### Finding a given minimum direct gap within crystals of space group Amm2

Among 10 crystals of space group Amm2, one with a minimum direct gap of 1.035 eV, within 0.070 eV, is sought. Each candidate gets a separate PBE+D3(BJ) calculation in VASP 6.6.1. Earlier calculations provide these formation energies for the candidates:

| candidate | formation energy (eV/atom) |
|---|---|
| MoSiN2F4 | -1.8558 |
| AlGa2B3P6 | 0.5159 |
| Al2B4PN5 | -0.3386 |
| MgHgH3F | -0.5294 |
| MgSn3O4 | -1.5960 |
| TiMoN2F4 | -1.9303 |
| Sb2Br5Cl | -0.8092 |
| AlBP2 | 0.2075 |
| AlB5P6 | 0.1535 |
| MoGeN2F4 | -1.4614 |

The choice draws on earlier results for crystals of space group Amm2: there, a higher formation energy usually comes with a smaller minimum direct gap.

The search starts with MoGeN2F4, which gives 2.694 eV. The value exceeds the target, which points to a higher formation energy. AlBP2, with 0.2075 eV/atom, gives 1.020 eV. The search ends here. This crystal meets the target of 1.035 eV.